This section asks which biaxial strain in the (0001) plane gives WMoO4 (P-6m2) a mean nearest-neighbour distance of 2.058 Å, within 0.002 Å. Each run is a PBE+D3(BJ) calculation in VASP. Runs are only possible at the following settings: -1, 0, +1 and +2 %.

The first run, at -1 %, gives 2.035 Å. So far the value is too low. Since stretching a crystal usually moves its atoms apart, the next run moves to the side that this points to, with +1 %, and gives 2.052 Å. A linear estimate through the two most recent results points to about +1.7 %. At +2 %, the nearest setting available, we get 2.061 Å. No available setting works here. The neighbouring settings +1 % and +2 % bracket the target of 2.058 Å, yet both miss it by more than the tolerance. The closest result comes from +2 %, at 2.061 Å. Drawing a straight line between the two results puts the target at roughly +1.7 %.